The aim is to find, among 12 films with (001) faces, one whose ionisation energy is 6.98 eV to within 0.10 eV. Each candidate is calculated in turn with PBEsol, using Quantum ESPRESSO.

From earlier calculations, the band gap is already known for every candidate:

| candidate | crystal structure | film | band gap (eV) |
|---|---|---|---|
| LiCl(001) | rock salt | 10.3 Å | 5.9 |
| ZrO2(001) | I4_1/amd | 5.3 Å | 3.6 |
| RbKH2(001) | – | 11 Å, Rb at the surface | 2.5 |
| Si2Te3O10(001) | – | 9 Å, Si at the surface | 3.3 |
| Cu2S(001) | P4_32_12 | 7.8 Å | 0.9 |
| La2SO6(001) | C2/c | 7.9 Å | 4.0 |
| Li3AgHN(001) | – | 10 Å, Ag at the surface | 1.1 |
| NaI(001) | rock salt | 12.8 Å | 3.7 |
| BeO(001) | P4_2/mnm | 6.7 Å | 5.3 |
| BiS2(001) | C2/m | 13.2 Å | 1.0 |
| MgTa2O6(001) | P4_2/mnm | 13.8 Å | 2.7 |
| NaAgCl2(001) | – | 11 Å, Na at the surface | 1.7 |

Among films with (001) faces, a larger band gap has mostly gone with a higher ionisation energy in earlier results. We use that to guide the choice. The search begins with Li3AgHN(001). Its ionisation energy is 4.80 eV. Below the target. NaI(001) has a larger band gap, 3.7 eV, and gives 5.98 eV. A linear estimate based on the last two results gives a band gap of roughly 5.9 eV. Among those left, LiCl(001) is closest at 5.9 eV. Its result is 7.07 eV. So this is the one, and no further candidates need checking.